Consider 11 crystals that contain aluminium. Using MACE-MPA-0 in MACE, we calculate the mean nearest-neighbour distance candidate by candidate until one reaches 2.6645 Å within 0.0300 Å. The table below gives the mean atomic mass of each candidate, which is known in advance.

| candidate | mean atomic mass (u) |
|---|---|
| AlGa5P4N2 (Cm) | 44 |
| MgAl2O4 (Pnma) | 20 |
| Zn2Al3In (Fmm2) | 54 |
| Hf2AlAgO6 (P4/mmm) | 59 |
| Ti3AlCu4 (Im-3m) | 53 |
| LiAlPI (P6_3mc) | 48 |
| ScZnAlC2 (P-4m2) | 32 |
| ErAl2 (cubic Laves) | 74 |
| Ba10Al10InPb (Pmm2) | 89 |
| Ti2AlNiCu12 (Fmm2) | 59 |
| Ti3AlNi4 (Im-3m) | 51 |

For crystals that contain aluminium, earlier results indicate that mean atomic mass and mean nearest-neighbour distance mostly rise together: those with a higher mean atomic mass tend to have a larger mean nearest-neighbour distance. We let this steer the search. We start with Ti3AlNi4, for which the calculation gives 2.5833 Å. That falls short, so we pick a candidate with a higher mean atomic mass, namely Zn2Al3In (54 u), which yields 2.6783 Å. This time we obtain 2.6783 Å for Zn2Al3In, which meets the target after two runs.